**The longitudinal speed of sound of crystals of two elements: locating a chosen value**

Among 11 crystals of two elements, the aim is to find one with a longitudinal speed of sound of 5.8 km/s, within 0.1 km/s, by calculating the longitudinal speed of sound with PBE in SIESTA 5.4.2 for one candidate after another.

The following table gives the known mean atomic mass of each candidate.

```
candidate            mean atomic mass (u)
GaN (rock salt)                      41.9
Pt3Sn (Cu3Au type)                  176.0
AlIn (R-3m)                          70.9
Ir2P (antifluorite)                 138.5
ScAs (rock salt)                     59.9
Ni5Si3 (Cmmm)                        47.2
WS3 (ReO3 type)                      70.0
YN (rock salt)                       51.5
Si3Sn (P3m1)                         50.7
ZnSe (wurtzite)                      72.2
InPt3 (Cu3Au type)                  175.0
```

Since earlier results for crystals of two elements show a higher mean atomic mass mostly going with a lower longitudinal speed of sound, the candidates are chosen accordingly. For Ni5Si3, the first candidate, the result is 6.5 km/s. With the result above the target, ZnSe is chosen for its higher mean atomic mass of 72.2 u. It gives 4.3 km/s. By a linear estimate from the last two results, the target corresponds to a mean atomic mass of about 55.2 u. The closest remaining candidate, YN at 51.5 u, gives 7.4 km/s. Linear estimation from the last two results suggests a mean atomic mass of about 62.2 u. Nearest among those left is ScAs, with 59.9 u, which gives 5.8 km/s. The crystal thus meets the target within the tolerance, and the search ended.